### Finding the biaxial strain in the (0001) plane that gives FeCuSe2 (P3m1) a chosen maximum atomic spin moment

Our target is a maximum atomic spin moment of 3.028 μB for FeCuSe2 (P3m1), with a tolerance of 0.008 μB. The setting we vary is the biaxial strain in the (0001) plane, and each run uses PBE in GPAW. Calculations are available only at the following settings: -1.5, -0.75, 0, +0.75 and +1.5 %.

Our first setting is 0 %. The result is 3.083 μB.
The value is too high. With only one run we cannot tell the direction, so we try +0.75 % next and get 3.116 μB.
From a straight line through the last two points, the target should lie near -1.25 %. The nearest setting we can use is -1.5 %, and it gives 3.006 μB.
Fitting a straight line to the last two runs places the target at about -1.05 %. We take -0.75 %, the nearest available setting, which yields 3.047 μB.
Since -1.5 % and -0.75 % are neighbours and their results enclose 3.028 μB without either being within the tolerance, no available setting satisfies the criterion. The closest result, 3.047 μB, comes from -0.75 %. A straight line drawn between the two results meets the target at about -1.10 %.